Among 9 crystals that contain silver, I am looking for one with a mean nearest-neighbour distance of 2.5488 Å, within 0.0200 Å. I calculate the mean nearest-neighbour distance one candidate at a time with PBE in SIESTA. The following table lists the known mean atomic mass for each candidate.

| candidate | structure | mean atomic mass (u) |
|---|---|---|
| LiCu2Ag2Cl5 | Cm | 53 |
| AgSb | P4/mmm | 115 |
| LiAg3 | Fm-3m | 83 |
| NbAg3S4 | P-43m | 68 |
| Ni2AgSn | Heusler | 86 |
| MgAgAuSn | F-43m | 112 |
| Al5Cu4Ag | C2/m | 50 |
| InAgS2 | P-4m2 | 72 |
| InAgS2 | Aem2 | 72 |

Earlier results for crystals that contain silver show that those with a higher mean atomic mass mostly have a larger mean nearest-neighbour distance, and I used this to guide my choice.

Starting with MgAgAuSn, I get 2.9679 Å for the mean nearest-neighbour distance. Above target, so the next candidate is InAgS2 (P-4m2), with a lower mean atomic mass of 72 u. It gives 2.5453 Å. This crystal is the one that matches the target of 2.5488 Å, so the search is complete.